# Searching crystals that contain zirconium for a given band gap

Which of 9 crystals that contain zirconium has a band gap of 3.9 eV, within 0.2 eV? I worked through them one at a time with r2SCAN calculations in the unnamed code.

From earlier calculations I already had the shortest interatomic distance of each candidate:

| candidate | structure | shortest distance (Å) |
|---|---|---|
| ZrO2 | P2_1/c | 2.054 |
| PbZrO3 | Amm2 | 2.016 |
| ZrSiO4 | I4_1/amd | 1.624 |
| ZrO2 | fluorite | 2.204 |
| ZrS2 | fluorite | 2.709 |
| Zr3Si2 | P4/mbm | 2.451 |
| ZrSi2 | Cmcm | 2.393 |
| ZrO2 | P4_2/nmc | 2.074 |
| ZrN | rock salt | 2.293 |

I chose the next candidate using a trend from earlier results: for crystals that contain zirconium, a larger shortest interatomic distance mostly means a smaller band gap.

I began with ZrSi2. Its band gap comes out at 0.0 eV. That is too low. The next candidate has a smaller shortest interatomic distance. It is ZrO2 (P2_1/c), at 2.054 Å, and it gives 4.2 eV. Linearly, the last two results point to a shortest interatomic distance of about 2.078 Å. The nearest remaining crystal is ZrO2 (P4_2/nmc) with 2.074 Å. It comes out at 4.6 eV. That result for ZrO2 (P4_2/nmc) goes against the trend, so the shortest interatomic distance alone doesn't decide it. I continued from this point. With the value too high, the next candidate is ZrO2 (fluorite), with a larger shortest interatomic distance (2.204 Å). It yields 3.9 eV. This crystal is the one I was searching for.